The aim is to find the biaxial strain in its plane at which the mean nearest-neighbour distance of GaTe (single layer) comes to 2.6061 Å, within 0.0009 Å. Calculations with PBE in GPAW are used for this. The runs are restricted to the settings 0, +0.8, +1.6 and +2.4 %. Intermediate values cannot be computed.

At 0 %, the first calculation yields 2.5888 Å. It is known that stretching a crystal usually moves its atoms apart. With the current value too low, this points to +0.8 % as the next setting, which gives 2.5947 Å.

Drawing a straight line through the last two results places the target at about +2.35 %. The run is made at +2.4 %, the nearest setting, and gives 2.6067 Å. Since this is within the tolerance, the search is closed, having taken three runs in total.